**Required strain along [0001] under uniaxial stress for a target density in CuSe (P6_3/mmc)**

For CuSe (P6_3/mmc), which strain along [0001] under uniaxial stress gives a density of 6.061 g/cm³ within 0.009 g/cm³? Calculations with PET-OMAD-S in UPET answer this. Results can be obtained only for -2, -1, 0, +1 and +2 %.

At 0 %, the first calculation gives 6.110 g/cm³.

It is known that stretching a crystal usually lowers its density. The value is too high, so +1 % is the next setting. It gives 6.064 g/cm³. The result is close enough to 6.061 g/cm³. The search ends here, after two runs.